### Tuning the mean nearest-neighbour distance of KTiS2 (R-3m) by biaxial strain in the (11-20) plane

We seek the biaxial strain in the (11-20) plane at which KTiS2 (R-3m) has a mean nearest-neighbour distance of 2.6279 Å, to within 0.0050 Å. The mean nearest-neighbour distance is calculated with PBE using VASP 6.6.1. Consider only -3, -1.5, 0, +1.5 and +3 %, since runs at any other setting are not possible here.

The first run, at -3 %, gives 2.5942 Å. The current result is too low. It is known that stretching a crystal usually moves its atoms apart. The search therefore moves to 0 %, which gives 2.6656 Å. The line through the two most recent results meets the target at roughly -1.6 %. Rounded to an available setting, this is -1.5 %, giving 2.6299 Å. The value is accepted. In total, three runs were made.

All runs are tabulated below in the order performed.

| strain (%) | mean nearest-neighbour distance (Å) |
|---|---|
| -3 | 2.5942 |
| 0 | 2.6656 |
| -1.5 | 2.6299 |